Looking through films that contain gallium for a given ionisation energy

Among 9 films that contain gallium, which one has an ionisation energy of 7.41 eV to within 0.02 eV? We calculate the ionisation energy with vdW-DF2 in SIESTA 5.4.2, taking one candidate at a time. The atomic positions and cell shapes had already been relaxed with PBEsol before the present calculations.

We begin from the band gap of the candidates, taken from earlier calculations and given in the table that follows.

```
candidate          crystal structure    film  band gap (eV)
GaInSbAs(11-20)                  R3m  10.8 Å          0.508
Ga2O3(100)                      C2/m  11.9 Å          2.135
GaN(10-10)                  wurtzite   5.5 Å          1.882
GaAgSe2(110)                   I-42d   8.4 Å          1.423
GaInP2(110)                    I-42d   4.0 Å          1.841
AlGaInN3(11-20)                 P3m1   6.5 Å          1.164
Al2Ga2InP5(11-20)                R3m   3.9 Å          2.083
GaInN2(010)                       Cm   6.7 Å          0.890
InGaZnO4(11-20)                  R3m   5.0 Å          1.126
```

We know from earlier results that, within films that contain gallium, a larger band gap usually comes with a higher ionisation energy, and we let this guide the choice.

The search opens with GaInP2(110), which gives 5.62 eV. Since the value is too low, we choose Al2Ga2InP5(11-20), which has a larger band gap of 2.083 eV. The calculation yields 5.77 eV. This is too low, so the next candidate should have a larger band gap. We take Ga2O3(100), with a band gap of 2.135 eV, and obtain 7.40 eV. This crystal therefore meets the target of 7.41 eV within the tolerance, and the search ends after three runs.